This search looks for the strain along [0001] under uniaxial stress that brings the volume per atom of Si3N4 (P31c) to 10.345 Å³, within 0.010 Å³, using PET-OMat-S+D3(BJ) in UPET. Calculations are available at -2.4, -1.2, 0, +1.2 and +2.4 % and at no other settings.

At 0 % the result is 10.478 Å³. Current result too high, and stretching a crystal usually gives it more volume, so the search moves to −1.2 %. Result: 10.410 Å³. By a straight line through the last two points, the target lies at about −2.3 %. The run at −2.4 %, the closest setting available, gives 10.341 Å³. That meets the target of 10.345 Å³: −2.4 % gives 10.341 Å³.